**Which of the crystals of space group P2/m that contain molybdenum has the shear modulus I need**

Which of these 9 crystals of space group P2/m that contain molybdenum has a shear modulus of 27.07 GPa, within 4.00 GPa? I calculated the shear modulus with PET-OMat-S in UPET, one candidate at a time. For each candidate, the volume per atom from earlier calculations is as follows.

\begin{tabular}{lr}
\hline
candidate & volume per atom (Å³) \\
\hline
LaVMo2 & 20.1 \\
ZrW2Mo & 17.2 \\
ReMoO6 & 15.2 \\
W3MoSi8 & 13.7 \\
Zr2CrMo5N8 & 10.4 \\
NbMo3N4 & 10.3 \\
CoNiMo2Si8 & 14.4 \\
HfNb2MoN4 & 11.1 \\
TaMo7 & 16.1 \\
\hline
\end{tabular}

The choice follows a trend seen earlier among crystals of space group P2/m that contain molybdenum, where a larger volume per atom mostly goes with a lower shear modulus. The first candidate is HfNb2MoN4, and its shear modulus comes out as 161.42 GPa. Above the target, so I went to a larger volume per atom. LaVMo2 (20.1 Å³) gives 29.71 GPa. That matches the target of 27.07 GPa within the tolerance, so this crystal is the one, found after two runs.